## The change in volume per atom of point defects in crystals that contain molybdenum and the search for a target value

Among 10 point defects in crystals that contain molybdenum, a crystal with a change in volume per atom of -1.0 % is sought, with a tolerance of 0.1 %. Each candidate is calculated in turn, using PBE+D3(BJ) in the unnamed plane-wave code.

Earlier calculations provide the distance to the site's neighbours of the candidates. The following table summarises them.

```
candidate   crystal structure                                                               defect  mean distance to neighbours (Å)
Mo4Te3S5                 P3m1                                           Ta-doped, cell of 48 atoms                            2.736
TaMo3Se2S6                 Pm                                           Br-doped, cell of 24 atoms                            2.605
NbMoS4                  P-6m2                      6.25% N, +3% biaxial strain in the (0001) plane                            2.031
W3MoS8                  P-6m2                                           Sc-doped, cell of 48 atoms                            2.467
Mo4Se3S5                 P3m1                                                               20% As                            2.602
ZrMoS4                  P-6m2  P-doped, −1.6% biaxial strain in the (0001) plane, cell of 24 atoms                            2.593
ReWMo2Se8                Imm2                                                              12.5% P                            2.418
Mo4TeSe4S3                 Cm                                           Sb-doped, cell of 24 atoms                            2.760
WMoTe4                 P2_1/m                                                              6.25% P                            2.435
NbWMo2S8                P-6m2                                           In-doped, cell of 48 atoms                            2.548
```

Among point defects in crystals that contain molybdenum, a larger distance to the site's neighbours mostly goes with a larger change in volume per atom, as earlier results show. The search uses this to choose the next candidate.

The first calculation is for Sc-doped W3MoS8. It yields a change in volume per atom of 0.7 %. The result is above the target. The next candidate, ReWMo2Se8 with 12.5% P, has a smaller distance to the site's neighbours of 2.418 Å and gives -4.7 %. Line through the last two results: distance to the site's neighbours ≈ 2.452 Å. Nearest candidate left is WMoTe4 with 6.25% P at 2.435 Å. It gives -1.0 %. With this result, the target of -1.0 % is met within the tolerance. The crystal sought has thus been found.